Among 15 crystals of three elements, we look for one whose mean nearest-neighbour distance equals 2.651 Å, within 0.040 Å, calculating one candidate after another with PET-OMAD-S in UPET. The following table gives the mean atomic mass of the candidates, known before the search.

\begin{tabular}{lrr}
\hline
candidate & structure & mean atomic mass (u) \\
\hline
Ge3SnS4 & C2/m & 58.1 \\
HfTa3Si8 & Amm2 & 78.8 \\
Zn5Te3Se2 & C2/m & 86.8 \\
ReW3O12 & Cm & 58.1 \\
Sr2CaN2 & I4/mmm & 48.7 \\
Pd3Pt5Si8 & Pm & 95.0 \\
TlCu4S3 & P4/mmm & 69.3 \\
WMo3Si8 & Immm & 58.0 \\
LiAg2Sn & Heusler & 85.3 \\
NbMoN2 & P-3m1 & 54.2 \\
Sc5BN6 & P3m1 & 26.6 \\
Lu3InC & Pm-3m & 130.3 \\
CsYS2 & R-3m & 71.5 \\
ZnCo3Si5 & P3m1 & 42.5 \\
ZnBeO2 & I-42d & 26.6 \\
\hline
\end{tabular}

For crystals of three elements, earlier results indicate that the mean atomic mass and the mean nearest-neighbour distance mostly rise together. The search therefore picks candidates by their mean atomic mass.

We start with HfTa3Si8, which gives 2.519 Å. Since the value is too low, the next choice is Zn5Te3Se2, with a higher mean atomic mass of 86.8 u. The calculation returns 2.651 Å. With this result, the crystal matches the target, and the search finishes.